The aim is to find the share of Sb replaced by As at which AlGa2InSb4 (Cm) has a lattice parameter b of 4.1816 Å to within 0.0200 Å, using r2SCAN in VASP. We can carry out calculations at 0, 25, 50, 75 and 100 %, and at no other settings.

The run at 100 % comes out at 4.0805 Å. Starting from an extreme setting gave a value below the target. That leaves only the settings on one side, and 50 % comes next, at 4.2600 Å.

The last two points, joined by a straight line, meet the target at about 72 %. We used 75 %, the nearest setting, which gives 4.1708 Å. That falls within the tolerance, which ends the search after three runs.